The aim is to find, among 12 crystals that contain indium, one with an elastic constant C12 of 30.0 GPa (tolerance 4.0 GPa). Each candidate is calculated in turn with PBEsol in the unnamed plane-wave code. Each candidate already has a calculated volume per atom from earlier work. These are the values:

```
candidate      structure  volume per atom (Å³)
Al2Ga3InN6          P31m                  11.6
In2S3               R-3c                  22.0
In4NiAg           P4/mmm                  21.1
GaInAsP            P-4m2                  23.9
In2CuPSe2          I-4m2                  24.5
InB2SbP2            P3m1                  17.9
GaIn2Sb3           I-4m2                  32.5
Y3ScGa4In4N12       P3m1                  11.8
Y2Sc5InN8         P4/mmm                  12.2
Al2GaInSb4         P-4m2                  30.3
InTlS2          P6_3/mmc                  23.3
Al2InAs2P           P3m1                  23.7
```

For crystals that contain indium, previous results show a trend: larger volume per atom, mostly lower elastic constant C12. The choice of candidates follows it.

The calculated elastic constant C12 of InTlS2, the first candidate, is 39.6 GPa. That is above target. Next is In2CuPSe2, with a larger volume per atom of 24.5 Å³. Result: 33.8 GPa. That is close enough to 30.0 GPa to be within the tolerance, so this crystal is the one sought.